Here we search for one setting. What share of Te replaced by Se brings the density of Li3TlTe3 (Pm-3m) to 4.48 g/cm³? We accept any result within 0.01 g/cm³. The runs use GPAW 26.7.0 with PBE. We can only run the calculation at a fixed set of settings. These are 0, 33.3, 66.7 and 100 %.

We start at 100 %. The result is 4.40 g/cm³. The first run sat at the edge of the available settings. Its result was too low, so every remaining candidate lies on one side. We try 66.7 % and get 4.48 g/cm³. The result lies within the tolerance. The search is over after two runs.